# Finding the biaxial strain in the (0001) plane that gives Ni4Si3Ge (R3) the wanted density

Problem: at which biaxial strain in the (0001) plane does the density of Ni4Si3Ge (R3) reach 6.97 g/cm³, to within 0.01 g/cm³? We answer this with r2SCAN calculations in VASP. Keep in mind that calculations are available only at -2.4, -1.2, 0, +1.2 and +2.4 %, so the answer has to be one of these settings.

We start at 0 % and obtain 7.05 g/cm³.

So far the result is too high. Recall that stretching a crystal usually lowers its density. Following that, we try +1.2 % next and obtain 6.97 g/cm³. That is close enough to the target of 6.97 g/cm³, and the search ends after two runs.